Which of 10 crystals that contain hafnium has a volume per atom of 14.287 Å³, within 0.200 Å³? The volume per atom is calculated for one candidate at a time with SevenNet-0 in SevenNet 0.13.0.

Known values of mean atomic mass for the candidates:

| candidate | structure | mean atomic mass (u) |
|---|---|---|
| CaHf2PbO6 | P4/mmm | 70.03 |
| ZrHfCd2O6 | P4/mmm | 59.05 |
| ZrHfTi2O8 | P-4m2 | 41.12 |
| HfFe2 | cubic Laves | 96.73 |
| Hf2GeN4 | P-3m1 | 69.38 |
| Zr2HfTi2N5 | I4/mmm | 52.67 |
| Hf4CN3 | C2/m | 96.00 |
| ZrHfW3Mo | R3m | 152.86 |
| Hf2Ru2AsP | P-6 | 110.84 |
| HfCrC2 | R-3m | 63.63 |

Among crystals that contain hafnium, a higher mean atomic mass mostly goes with a larger volume per atom, according to earlier results. The search uses this.

The first candidate is Hf4CN3, with a calculated volume per atom of 11.886 Å³. This is too low, so the next candidate has a higher mean atomic mass: Hf2Ru2AsP, with 110.84 u. It gives 15.865 Å³. From the last two points, a linear estimate points to a mean atomic mass of roughly 104.95 u. HfFe2, with 96.73 u, is the nearest candidate left. Its result is 14.290 Å³. The target value 14.287 Å³ is met by this crystal, and the search stops.